Screening of crystals that contain niobium for a chosen density of states near the Fermi level

Which of 10 crystals that contain niobium reaches a density of states near the Fermi level of 0.33 states/eV per atom? A deviation of up to 0.01 states/eV per atom is accepted. The candidates are calculated one after the other, using LDA in Quantum ESPRESSO.

The table lists the known mean atomic mass of each candidate.

| candidate | structure | mean atomic mass (u) |
|---|---|---|
| BaNbO3 | cubic perovskite | 56 |
| Ca2TiNbO6 | P4/mmm | 32 |
| NbAu3 | P4/mmm | 171 |
| NbAu2 | I4/mmm | 162 |
| NbCrC | P3m1 | 52 |
| NbS | WC type | 62 |
| NbN | wurtzite | 53 |
| Nb2CN | R-3m | 53 |
| NbO2 | rutile | 42 |
| NbB2 | P6/mmm | 38 |

The choice of candidates relies on earlier results for crystals that contain niobium. There, the density of states near the Fermi level mostly rises with the mean atomic mass. Those with a higher mean atomic mass mostly have a higher density of states near the Fermi level.

First, NbAu3 is tried. Its density of states near the Fermi level is 0.54 states/eV per atom. The last result is too high. A crystal with a lower mean atomic mass is next. This is NbS, with a mean atomic mass of 62 u. It gives 0.58 states/eV per atom. With NbS, the value moved the wrong way. So the mean atomic mass alone does not decide the outcome. Since the value is too high, Ca2TiNbO6 follows. Its mean atomic mass of 32 u is lower. The calculation gives 0.18 states/eV per atom. A linear estimate from the last two results gives a mean atomic mass of about 43 u. The closest remaining candidate is NbO2, with 42 u. Its result is 0.49 states/eV per atom. Linear estimate: mean atomic mass of about 37 u. Nearest remaining candidate: NbB2, at 38 u. Result: 0.33 states/eV per atom. This crystal matches the target of 0.33 states/eV per atom. The search is complete after five runs.